Of 16 crystals of space group I-4m2, we looked for one with a band gap of 2.250 eV to within 0.100 eV, calculating the band gap with PBEsol in Quantum ESPRESSO for one candidate at a time.

From earlier calculations, the candidates had the following values of mean nearest-neighbour distance:

```
candidate   mean nearest-neighbour distance (Å)
Al2BP3                                   2.2000
GeBi2Te4                                 3.0034
Al7SbAs6                                 2.4793
BaSrCu4O4                                1.9640
ZrHfSiPbO8                               1.8786
HfTiSi2O8                                1.6995
Hg5Te4Se                                 2.7818
In7SbAs6                                 2.6540
AlB2P3                                   2.0545
Mg2CdS3                                  2.4585
Al2GaP3                                  2.3622
RbAlH4                                   1.8422
Zr4CN2                                   2.2455
Y2TeSe2                                  2.7836
InGeBiTe4                                2.9730
CaCoNiP2                                 2.3790
```

For crystals of space group I-4m2, a larger mean nearest-neighbour distance had mostly come with a smaller band gap in earlier results, so the search followed that trend.

First, HfTiSi2O8 was calculated and gave 2.648 eV. The value exceeded the target, so we moved to a larger mean nearest-neighbour distance and took RbAlH4 (1.8422 Å), which gave 3.675 eV. RbAlH4 did not follow the rule of thumb, and its result moved away from the target. The mean nearest-neighbour distance was clearly not all that mattered, and we kept going. To bring the value down, we picked Al2GaP3, with a larger mean nearest-neighbour distance of 2.3622 Å, and obtained 1.453 eV. The linear estimate pointed to a mean nearest-neighbour distance of about 2.1757 Å. Among the remaining candidates, Al2BP3 was nearest with 2.2000 Å, and it gave 0.728 eV. The step to Al2BP3 led away from the target, against expectation, so the mean nearest-neighbour distance did not tell the whole story. The search continued. Since the result was too low, we chose ZrHfSiPbO8, with a smaller mean nearest-neighbour distance of 1.8786 Å. It gave 2.182 eV. That matched the target of 2.250 eV, so the search stopped after five runs.